One candidate at a time, PBE calculations in GPAW 26.7.0 give the ionisation energy of 12 films with (010) faces that contain arsenic, until one reaches 5.024 eV within 0.030 eV. For each candidate, the mean nearest-neighbour distance is already known from previous calculations:

```
candidate            crystal structure    film  mean nearest-neighbour distance (Å)
Al2GaIn2As5(010)                    Cm   8.4 Å                                2.507
AlGaInAs3(010)                    Imm2   6.2 Å                                2.525
Ga3InAs4(010)                       Cm   6.2 Å                                2.502
Ga3Sb2As(010)                     Imm2   6.4 Å                                2.576
Al3Ga3Bi2SbAs3(010)                 Cm  12.8 Å                                2.551
GaIn2SbAs2(010)                   Imm2  13.1 Å                                2.593
AlGa3Bi2As2(010)                    Cm   6.5 Å                                2.564
In3AsP2(010)                      Imm2  12.8 Å                                2.576
Ga5SbAs4(010)                       Cm   8.3 Å                                2.500
BaGa2As2(010)                   P2_1/c  10.1 Å                                2.619
Al2In3As4P(010)                     Cm   8.4 Å                                2.488
Nb2AsP(010)                       Imm2   3.4 Å                                2.450
```

Previous work on films with (010) faces that contain arsenic shows that their mean nearest-neighbour distances and ionisation energies mostly move in opposite directions, which guides the selection.

The calculation for Al3Ga3Bi2SbAs3(010), the first candidate, gives 4.459 eV. Since the value falls short of the target, Al2In3As4P(010) follows, with a smaller mean nearest-neighbour distance of 2.488 Å. It yields 5.181 eV. The last two results, joined by a straight line, reach the target at a mean nearest-neighbour distance of about 2.502 Å. Next comes Ga3InAs4(010), the closest left at 2.502 Å, which gives 5.271 eV. Contrary to the expectation from its mean nearest-neighbour distance, Ga3InAs4(010) is further from the target. We continue with this in mind. To lower the result, we choose AlGaInAs3(010), whose mean nearest-neighbour distance of 2.525 Å is larger. The calculation gives 5.011 eV. That settles the search: this crystal is the one wanted.